Sn2O3 (R-3): steering its mean nearest-neighbour distance with the share of Sn replaced by Ge

At which share of Sn replaced by Ge does the mean nearest-neighbour distance of Sn2O3 (R-3) reach 2.0277 Å, to within 0.0090 Å? Calculations with rev-vdW-DF2 in Quantum ESPRESSO answer the question. The available runs cover 0, 25, 50, 75 and 100 % and nothing in between.

We start at 75 % and obtain 1.9602 Å.

The value is below the target. One point gives no direction, so we try 50 % next and get 2.0250 Å. With the target reached within the tolerance, no further runs are needed. In total the search took two runs.